Among 11 crystals of space group R32, one was sought with a minimum direct gap of 3.8 eV, within 0.1 eV. The LAK calculations, run in VASP, took one candidate at a time. The structures used here had first been relaxed with PBE. Before the search, the mean atomic mass was on hand for all candidates:

| candidate | mean atomic mass (u) |
|---|---|
| ScAl5N6 | 21.99 |
| LaYAl2O6 | 37.78 |
| ZrAl2PbO6 | 44.84 |
| SrLa2SnO6 | 58.01 |
| SrZrAl2O6 | 32.88 |
| BaZrAl2O6 | 37.85 |
| SrAl2SnO6 | 35.63 |
| CdSnO3 | 55.82 |
| LaScAl2O6 | 33.38 |
| LaAl2BiO6 | 49.78 |
| NaLiTa2O6 | 48.78 |

Among crystals of space group R32, a higher mean atomic mass had mostly gone together with a smaller minimum direct gap in earlier results. The search made use of this.

The search began with SrAl2SnO6, which gave 1.3 eV. The value was too low, pointing to a lower mean atomic mass. The next candidate, ScAl5N6 with 21.99 u, gave 3.8 eV. This crystal met the target, and the search ended there.